At which biaxial strain in the (001) plane does the in-plane stress of InP (zinc blende) come to 1.2 GPa, within 0.1 GPa? Calculations with PET-OMat-S+D3(BJ) in UPET 0.3.1 answer the question. A run is possible at -1.5, -0.75, +0.75 and +1.5 %, and at no setting in between or beyond.

At +0.75 %, the first calculation yields 0.6 GPa.

The current value is too low, and more stretching needs more tensile stress. The search therefore continues with +1.5 %, where it finds 1.2 GPa. This lies within the tolerance, so the search stops.